### Thickness of a film with (100) faces as a control on the density of states near the Fermi level of TiCu (P4/nmm)

We ask at which thickness of a film with (100) faces the density of states near the Fermi level of TiCu (P4/nmm) reaches 1.060 states/eV per atom, within 0.010 states/eV per atom, and answer this with r2SCAN calculations in VASP. The structures used here had previously been relaxed with PBE. No settings other than 4.7, 6.2, 7.8 and 9.4 Å were considered in the runs.

We begin at 9.4 Å, where the calculation yields 0.799 states/eV per atom. With the extreme setting already giving too low a value, the search can only proceed in one direction. The next run therefore uses 7.8 Å, and the value it gives is 0.864 states/eV per atom.

The change was in the right direction but too small, so we go on to 6.2 Å and obtain 0.991 states/eV per atom. The value approached the target but did not reach it. Moving on to 4.7 Å, the result is 1.067 states/eV per atom. That result is close enough to the target, so no further runs are needed. In total the search took four runs.